The question is at which pressure the lattice parameter c of GaInCu2O4 (P-3m1) reaches 11.569 Å, within 0.004 Å. I answered it with MACE-MPA-0 calculations in MACE 0.3.16. Runs are possible only at 0, 3, 6, 9 and 12 GPa.

Run one, at 0 GPa: 11.660 Å. The value so far is too high. Since pressure usually shortens the lattice parameters, the next run was 6 GPa, which gave 11.598 Å. Drawing a straight line through the last two results puts the target near 8.8 GPa. I ran the nearest setting, 9 GPa, and got 11.581 Å. The linear estimate from the last two runs is about 11.1 GPa. The closest setting available is 12 GPa, giving 11.571 Å. This lies within the tolerance of the target, which ends the search.